We look for the share of Pb replaced by Sn at which HgPb3Te3Se (Amm2) has a lattice parameter c of 8.9212 Å. A deviation of up to 0.0080 Å is accepted. Each run is an LDA calculation with SIESTA. Runs can be done at 0, 33.3, 66.7 and 100 % and nowhere else. Any answer has to come from one of these settings.

The search begins at 33.3 %, with a result of 8.8450 Å. The value is below the target. To find the direction, a second run is made at 0 %. The result is 8.9193 Å. This matches 8.9212 Å within the tolerance. No further runs are needed.